Which of 12 films that contain lead has an ionisation energy of 4.9 eV, within 0.1 eV? The ionisation energy is calculated with PBE in VASP for one candidate at a time.

The table below lists the band gap of every candidate, taken from earlier calculations.

```
candidate           crystal structure    film  band gap (eV)
MgPbSeS(11-20)                    R3m   4.0 Å            2.5
HfAl2PbO6(11-20)                P-3m1   3.5 Å            2.7
Pb5Se3S2(110)                    C2/m   4.1 Å            0.8
SnPb2S3(110)                   I4/mmm  11.9 Å            1.2
Pb6Te2SeS3(100)                  C2/m  13.2 Å            1.0
Pb4TeSeS2(11-20)                  R3m   4.4 Å            1.6
YPbPSe(110)                    P4/mmm   5.9 Å            0.5
LiPbIO(010)                      C2/m   8.1 Å            2.7
Pb5Te4Se(100)                    C2/m  19.8 Å            0.8
Pb3Te2Se(10-10)                 P-3m1  15.8 Å            0.6
YTaPb2O6(010)                    Amm2  12.4 Å            2.5
SnPb4Te2Se3(11-20)                R3m   6.7 Å            0.6
```

For films that contain lead, earlier results indicate that band gaps and ionisation energies mostly rise together. Candidates are chosen accordingly. The first candidate is Pb3Te2Se(10-10), with an ionisation energy of 4.6 eV. That is too low. Next comes a crystal with a larger band gap: Pb6Te2SeS3(100), at 1.0 eV. It gives 4.7 eV. By a linear estimate from the last two results, the target lies at about 1.8 eV in band gap. Next is Pb4TeSeS2(11-20) (1.6 eV): 4.8 eV. This crystal matches the target of 4.9 eV. The search ends after three runs.